**Selecting from crystals that contain scandium by formation energy**

Among 13 crystals that contain scandium, we look for a formation energy of -1.698 eV/atom within 0.100 eV/atom, computing each candidate with SCAN in VASP.

Before the search starts, we list the mean nearest-neighbour distance of each candidate from earlier calculations.

```
candidate	mean nearest-neighbour distance (Å)
ScP2 (P6/mmm)	2.5489
LaScAl2O6 (P-3m1)	1.9266
ScGaO3 (R3m)	2.0204
ScB2 (P6/mmm)	2.0478
Sc3InO6 (Pc)	2.0813
Sc2Hf4FeSb2 (Amm2)	2.7316
Sc3CdC (Pm-3m)	2.4571
ScIn3O6 (Cm)	2.0716
ScIn3O6 (Pc)	2.1157
Sc3GaN4 (R-3m)	2.2061
ScPt3B (Pm-3m)	2.2682
Y2Sc5InN8 (C222)	2.2582
ScZn3B (Pm-3m)	2.2549
```

Earlier results indicate that, among crystals that contain scandium, the formation energy is mostly higher when the mean nearest-neighbour distance is larger. We let this guide the search.

The search opens with LaScAl2O6. Its formation energy is -3.467 eV/atom. To raise the result, we pick ScPt3B, whose mean nearest-neighbour distance is larger at 2.2682 Å. The calculation gives -0.762 eV/atom. The last two results define a line that meets the target at a mean nearest-neighbour distance of roughly 2.1500 Å. We choose ScIn3O6 (Pc), with 2.1157 Å, and get -2.331 eV/atom. A straight line through the two latest results points to a mean nearest-neighbour distance near 2.1772 Å. Of the candidates left, Sc3GaN4 (2.2061 Å) fits best. It gives -1.692 eV/atom. With its value inside the tolerance around the target of -1.698 eV/atom, this crystal completes the search after four runs.